**Selecting from crystals that contain gallium by elastic constant C13**

Which of 9 crystals that contain gallium has an elastic constant C13 of 44 GPa, within 2 GPa? The search answers this by calculating one candidate at a time with MACE-MPA-0+D3(BJ) in MACE 0.3.16. The following table gives the volume per atom of each candidate. The values come from earlier calculations.

| candidate | volume per atom (Å³) |
|---|---|
| Zn2GaIn3O8 (R-3m) | 12.4 |
| AlGaIn2S6 (P-6m2) | 20.6 |
| ScGa2InO6 (R3) | 11.0 |
| Al2GaInS6 (R3) | 18.4 |
| La2AlGaO6 (R-3) | 11.4 |
| AlGaSe3 (R32) | 20.7 |
| GaIn5N6 (P3m1) | 15.1 |
| Al2GaInP4 (P-4m2) | 21.5 |
| Al2GaInSb4 (P-42m) | 30.2 |

For crystals that contain gallium, earlier results link volume per atom and elastic constant C13. A higher value of one mostly comes with a lower value of the other. The choice of candidates follows this.

1. AlGaSe3 is calculated first. It gives 47 GPa.
2. This result is too high. A crystal with a larger volume per atom is therefore next. This is Al2GaInP4, with a volume per atom of 21.5 Å³. It gives 74 GPa.
3. The result for Al2GaInP4 departs from the expected trend. The volume per atom does not account for everything. Further candidates follow. To bring the result down, we choose a crystal with a larger volume per atom, Al2GaInSb4 at 30.2 Å³, which gives 45 GPa.

This value is close enough to the target. No further crystal is checked.